The question here is which share of S replaced by Se brings the lattice parameter c of In2S3 (Cc) to 7.66 Å, with a tolerance of 0.02 Å. The runs were done with r2SCAN in the unnamed plane-wave code. We can run the calculations at 0, 33.3, 66.7, 83.3 and 100 %, and at no other settings.

The first run, at 33.3 %, gives 7.48 Å.

The result lies too low. A single run shows no direction, so we add one at 83.3 %, giving 7.67 Å.

This result is close enough to 7.66 Å, so we stop here.